Target: a minimum direct gap of 2.802 eV for GaAlN2 (Pmn2_1), with a tolerance of 0.010 eV. The setting to vary is the biaxial strain in the (001) plane, and the calculations use LDA in GPAW. The crystal structures had been relaxed with PBE before these calculations. Only the settings -0.8, 0, +0.8 and +1.6 % are available, so the search is limited to these values.

The search opens with a run at 0 %, which gives 2.866 eV.

That is too high. One run does not show which way to go, so a second run follows at +1.6 %. It gives 2.670 eV.

Following a straight line through the two latest results, the target should lie near +0.52 %. The run at +0.8 %, the nearest setting, gives 2.807 eV.

The value lies within the tolerance of the target, so no further runs are needed.